A numerical search through crystals that contain lutetium for a wanted mean nearest-neighbour distance

The question is which of 14 crystals that contain lutetium has a mean nearest-neighbour distance of 3.1657 Å, within 0.0500 Å. I calculate the mean nearest-neighbour distance for one candidate at a time with PBE in SIESTA. The mean atomic mass is already known for each candidate:

| candidate | structure | mean atomic mass (u) |
|---|---|---|
| LaLu5Al2O12 | Cm | 63 |
| LaLu5ScAlO12 | Cm | 64 |
| LuScO3 | P3m1 | 54 |
| Lu2Co3Ru3B4 | Cmmm | 73 |
| Ba2LuTaO6 | Fm-3m | 73 |
| CaLuAl4Ge4 | P2/m | 61 |
| LuAl2GaO6 | Cm | 39 |
| Lu2Si2O7 | C2/m | 47 |
| LuYAu2Bi4 | P4mm | 187 |
| LuNiSb | half-Heusler | 118 |
| Lu2Zr2O7 | Fd-3m | 59 |
| LuMgHg2 | Heusler | 150 |
| LuAlGa2O6 | Cm | 44 |
| LuYO3 | I4/mcm | 62 |

For crystals that contain lutetium, earlier results show the mean atomic mass and the mean nearest-neighbour distance mostly rising together: a higher mean atomic mass, a larger mean nearest-neighbour distance. I choose the candidates with this in mind.

I begin with Lu2Si2O7 and obtain a mean nearest-neighbour distance of 1.7533 Å.

Since the result falls short of the target, I choose LuYAu2Bi4, with a higher mean atomic mass of 187 u. It yields 3.1411 Å.

With this crystal the target is met, and I end the search after two runs.